The question is at which share of O replaced by N the gap between filled and empty levels of Mg2ZrO4 (I-42d) reaches 2.11 eV, within 0.02 eV. Calculations with r2SCAN in VASP 6.6.1 answer it. Runs are possible only at the following settings: 0, 3.12, 6.25 and 12.5 %.

The first setting is 0 %. It yields 4.34 eV. Step one took the extreme setting. The value came out too high. This leaves settings on a single side. 6.25 % is chosen next. The result is 2.07 eV. Between 0 % and 6.25 % the result crosses the target. The run at 3.12 % falls in this interval. It yields 2.12 eV. The target of 2.11 eV is met within the tolerance. The search stops here. By interpolation, the setting for exactly 2.11 eV is about 3.75 %.